## Biaxial strain in the (100) plane as a means to set the strain normal to the plane of SiO2 (rutile)

At which biaxial strain in the (100) plane does the strain normal to the plane of SiO2 (rutile) reach 1.10 %, within 0.20 %? We answer this with non-SCC DFTB calculations in DFTB+. Calculations are available only at -2, -1, +1 and +2 %.

Starting at +2 % gives -2.07 %. Because a crystal that is stretched in a plane usually gets thinner across it, a value that is too low points to +1 %. It gives -1.06 %. From a straight line through the last two points, the target lies near -1.1 %. The run at -1 %, closest to it, yields 1.06 %. With this result within tolerance, the search for 1.10 % ends.